Candidates from 14 point defects in crystals that contain iron are calculated one by one with SevenNet-l3i5 in SevenNet 0.13.0 until one has a defect formation energy of 1.389 eV within 0.090 eV.

Previously calculated maximum shifts of a host atom of the candidates are given in the table below.

| candidate | crystal structure | defect | max. shift of a host atom (Å) |
|---|---|---|---|
| FeNi4Pd2Pt | P4mm | Fe-on-Ni antisite (next to 4 Ni, 4 Pd and 4 Pt), cell of 32 atoms | 0.057 |
| MnFe2Ni6Pd3 | Pm | Ni vacancy (next to 2 Fe, 2 Mn, 4 Ni and 4 Pd), cell of 23 atoms | 0.254 |
| Mn6FeCu | Pm-3 | Fe-on-Cu antisite, cell of 32 atoms | 0.014 |
| FeCo3 | Cu3Au type | Fe-on-Co antisite, cell of 32 atoms | 0.050 |
| FeCo | CsCl type | Co-on-Fe antisite, cell of 32 atoms | 0.054 |
| NaFe4Sb12 | Im-3 | Fe vacancy, cell of 33 atoms | 0.180 |
| FeNi | P4/mmm | Fe vacancy, cell of 31 atoms | 0.044 |
| ScTaFeCo | P4mm | Sc vacancy, cell of 31 atoms | 0.221 |
| VFe2Sn | Heusler | V vacancy, cell of 31 atoms | 0.078 |
| FeNiPd2 | P2/m | Ni-on-Pd antisite (next to 2 Fe, 4 Ni and 6 Pd), cell of 32 atoms | 0.093 |
| MnFeNi6 | Fm-3m | Fe-on-Mn antisite, cell of 32 atoms | 0.005 |
| KFeSe2 | C2/c | Fe vacancy, cell of 31 atoms | 0.671 |
| GaFe2Co3 | P4/mmm | Co vacancy (next to 6 Co and 8 Fe), cell of 23 atoms | 0.121 |
| Fe2PdPt | I4/mmm | Pd vacancy, cell of 31 atoms | 0.159 |

Previous results for point defects in crystals that contain iron link a larger maximum shift of a host atom mostly to a higher defect formation energy, and the choice is based on this.

We start with the Fe-on-Mn antisite in MnFeNi6, whose defect formation energy comes out as 0.061 eV.

Since the result is too low, we turn to a larger maximum shift of a host atom and take the Ni vacancy in MnFe2Ni6Pd3 (0.254 Å). It gives 0.857 eV.

This is too low, so a crystal with a larger maximum shift of a host atom follows: the Fe vacancy in KFeSe2 (0.671 Å), which gives 1.299 eV.

The search therefore ends here, with this crystal as the one sought.